# Search for a wanted Debye temperature among crystals that contain boron

This memo describes a search among 15 crystals that contain boron for a crystal whose Debye temperature is 1055.0 K, within 30.0 K. Each candidate is calculated in turn with PET-OMat-S+D3(BJ) in UPET. The table below lists the volume per atom of every candidate, taken from earlier calculations.

```
candidate    structure  volume per atom (Å³)
GaInBP3           P3m1                18.768
LiGeBSe4           I-4                21.932
In2BAs2P         I-4m2                22.022
Ga2B2Sb2AsP         Pm                19.713
Al4B3P7             Cm                16.058
In2B3PN4          Imm2                10.370
Ga3BSbAs3           Cm                21.770
In4B3P7             Cm                18.367
LaScB2S6           R-3                21.500
YScB2S6            R-3                20.081
InBAsN            Amm2                19.555
B6SbP5            P31m                12.322
Ga4B2Sb3As3       P3m1                22.473
AlBN2             P3m1                 8.202
BP                R-3m                11.459
```

The selection is guided by a trend seen in earlier results for crystals that contain boron: a larger volume per atom mostly comes with a lower Debye temperature.

The search begins with In2BAs2P. Its Debye temperature is 295.9 K. That is too low. A candidate with a smaller volume per atom is needed, so In2B3PN4 (10.370 Å³) comes next and gives 609.2 K. This is too low, so the next candidate has a smaller volume per atom: AlBN2, whose volume per atom is 8.202 Å³. It gives 1070.4 K. With this result, the search for a crystal near 1055.0 K is complete.